### Control of the biaxial strain in the (001) plane to set the mean nearest-neighbour distance of BaZr2PbO6 (Pmm2)

At which biaxial strain in the (001) plane does BaZr2PbO6 (Pmm2) attain a mean nearest-neighbour distance of 2.1862 Å (tolerance 0.0020 Å)? This is addressed with MACE-MPA-0 calculations performed in MACE 0.3.16. Calculations are available only at the following settings: -3, -2, -1 and 0 %.

An initial run at 0 % gives 2.2154 Å. The result so far is too high. Given that stretching a crystal usually moves its atoms apart, -1 % is chosen next and yields 2.2008 Å.

A straight line through the last two runs reaches the target at about -2.0 %. The nearest available setting, -2 %, gives 2.1851 Å. This meets the target of 2.1862 Å within tolerance, and the search stops.